**Ga2TeSeS (Cc): share of Ga replaced by Al required for a given median optical transition energy**

Task: find the share of Ga replaced by Al at which the median optical transition energy of Ga2TeSeS (Cc) reaches 6.624 eV, within 0.020 eV. Calculations use HSE06 in VASP 6.6.1. The search is confined to 0, 50, 75 and 100 %, since runs are possible at these settings only.

The initial calculation is made at 75 % and returns 6.497 eV. The result lies below the target. A second run at 0 % is made to find the direction and yields 6.146 eV. Moving the other way, to 100 %, gives 6.635 eV. The search ends here, since the result is close enough to the target. Total: three runs.